At which biaxial strain in the (001) plane does the volume per atom of Al7Ni (C2/m) reach 14.737 Å³, within 0.020 Å³? We answer this with PBEsol calculations in the unnamed code. The choice of settings is limited to -2.25, -1.5, -0.75 and 0 %.

We start at 0 % and obtain 15.019 Å³.

So far the result is too high. We know that stretching a crystal usually gives it more volume. This points to −1.5 % as the next setting, which gives 14.742 Å³. The result lies within the tolerance, and the target of 14.737 Å³ is met after two runs.